## Crystals of space group P-6m2: identification of a crystal with a specified maximum zone-centre phonon frequency without LO shift

One candidate at a time, PET-MAD-S 1.6+D3(BJ) calculations in UPET are used to find which of 11 crystals of space group P-6m2 reaches a maximum zone-centre phonon frequency without LO shift of 218 cm⁻¹, to within 30 cm⁻¹.

The mean nearest-neighbour distance of each candidate, taken from earlier calculations, is listed below.

```
candidate	mean nearest-neighbour distance (Å)
BeAl2P2S	2.234
LaBe2N2Cl	2.050
La2Se2S	2.901
InS	2.521
Y4As2Se3	2.826
WTeS	2.570
MoSnS4	2.500
ZnPbTe2	2.769
WMoSe4	2.527
GaBN2	1.686
WMoO4	2.033
```

Previous results show that, for crystals of space group P-6m2, the mean nearest-neighbour distances and maximum zone-centre phonon frequencies without LO shift mostly move in opposite directions: a larger mean nearest-neighbour distance goes with a lower maximum zone-centre phonon frequency without LO shift. The choice was made accordingly.

Starting with LaBe2N2Cl, a maximum zone-centre phonon frequency without LO shift of 794 cm⁻¹ is obtained.

This is too high, so a crystal with a larger mean nearest-neighbour distance is taken next: ZnPbTe2, with 2.769 Å. It gives 230 cm⁻¹.

With this result the search ends, since this crystal is the one being looked for.